The question addressed is at which pressure the density of Sr3SbAs (Pm-3m) comes to 4.05 g/cm³, within 0.01 g/cm³. It is answered with PET-OMat-S calculations in UPET. Runs are restricted to 0, 0.5, 1, 1.5 and 2 GPa.

At 0 GPa, a value of 3.81 g/cm³ is obtained in the first run. The value obtained so far is too low. Since pressure raises the density, 1 GPa was run next, and 3.94 g/cm³ was obtained. From a straight line through the two most recent results, the target is expected near 1.85 GPa. At 2 GPa, the closest available setting, 4.05 g/cm³ is obtained. This is within the tolerance, and the search ends after three runs.